Using LDA in CP2K 2026.2, the minimum optical phonon frequency is calculated for one candidate after another, in order to find which of 10 crystals that contain silicon reaches 56.4 cm⁻¹ within 6.0 cm⁻¹.

For each candidate, the volume per atom has already been calculated. The values are as follows.

| candidate | volume per atom (Å³) |
|---|---|
| Si7Ge (R3) | 17.71 |
| Si2Ge (P-3m1) | 20.26 |
| SiO2 (rutile) | 7.67 |
| TiSiC2 (P-4m2) | 11.32 |
| Si7Pb (Amm2) | 21.32 |
| SiGe3 (P-3m1) | 21.16 |
| Ca6SiBiN2 (Fm-3m) | 21.51 |
| CoNiSi4 (P4/mmm) | 12.33 |
| ZrSiC2 (P3m1) | 12.83 |
| YSi2 (P6/mmm) | 18.06 |

The choice is guided by earlier results for crystals that contain silicon: where the volume per atom is larger, the minimum optical phonon frequency mostly takes a smaller value.

For TiSiC2, the first candidate, the calculation gives 265.9 cm⁻¹.

Since the value is too high, a candidate with a larger volume per atom is chosen, namely Ca6SiBiN2 (21.51 Å³). The calculation gives 57.6 cm⁻¹.

This crystal therefore satisfies the condition, and the search ends after two runs.